Which of the crystals of space group F-43m that contain oxygen reaches the target effective electron mass

The study searches 8 crystals of space group F-43m that contain oxygen for one with an effective electron mass of 0.20 mₑ, within 0.01 mₑ. We compute the effective electron mass for one candidate after another, using PBE in SIESTA 5.4.2. A relaxation with PBEsol precedes these calculations and fixes the structures. The table below lists the band gap of every candidate from earlier calculations.

\begin{tabular}{lr}
\hline
candidate & band gap (eV) \\
\hline
MgAl4CdO8 & 3.662 \\
MgSc4ZnO8 & 3.694 \\
MgZnIn4O8 & 1.708 \\
MgZnAl4O8 & 4.601 \\
BaSrZrPbO6 & 2.339 \\
MgZnGa4O8 & 2.943 \\
BaSrZrTiO6 & 2.388 \\
ZnGa4CdO8 & 2.086 \\
\hline
\end{tabular}

Among crystals of space group F-43m that contain oxygen, a larger band gap mostly goes with a larger effective electron mass, according to earlier results. The search uses this to pick the next candidate.

The first candidate is ZnGa4CdO8, and its effective electron mass comes out as 0.22 mₑ. Too high. The next candidate, MgZnIn4O8, has a smaller band gap (1.708 eV) and yields 0.21 mₑ. With this result the search finds its crystal and stops after two runs.